The goal is a density of 6.97 g/cm³ for Ni2AsP (P-6m2), within 0.01 g/cm³. We change the biaxial strain in the (0001) plane and calculate the density with PET-OMAD-S, using UPET. Pick the setting from this list: 0, +1, +2 and +3 %. Other values cannot be run.

The search starts at 0 %, with a result of 7.11 g/cm³. With +1 % we get 7.04 g/cm³. We chose this setting because the last value was too high and stretching a crystal usually lowers its density. From the last two runs, a straight line points to about +2.0 %. We use +2 %, the nearest available setting. The result is 6.96 g/cm³. This lies within the tolerance. The search took three runs.